**Density among crystals of space group P4mm**

Which of 8 crystals of space group P4mm has a density of 5.41 g/cm³, within a tolerance of 0.20 g/cm³? To answer this, the density is computed for each candidate in turn with PBE in Quantum ESPRESSO 7.5. Each candidate's mean atomic mass has been determined previously and is shown below.

| candidate | mean atomic mass (u) |
|---|---|
| BaSrAl7Ge | 48.6 |
| Ta4CBr | 136.0 |
| ZrInCoAu | 115.5 |
| SnPbO3 | 74.8 |
| BaCaTiNbO6 | 41.4 |
| ZrTiSn2O6 | 47.3 |
| Sc2Cu3Ru3C2 | 60.8 |
| Al3GaFeNi3 | 47.8 |

Prior results for crystals of space group P4mm suggest that the density is mostly higher where the mean atomic mass is higher, and the search makes use of this relation.

Starting with ZrInCoAu, the calculated density amounts to 10.55 g/cm³. Because this value is above the target, the next calculation concerns Sc2Cu3Ru3C2, whose mean atomic mass is lower, at 60.8 u. It returns 7.62 g/cm³. As the result is too high, BaCaTiNbO6 is chosen next, its mean atomic mass of 41.4 u being lower. It produces 5.28 g/cm³. This crystal thus satisfies the condition of the search, which ends here.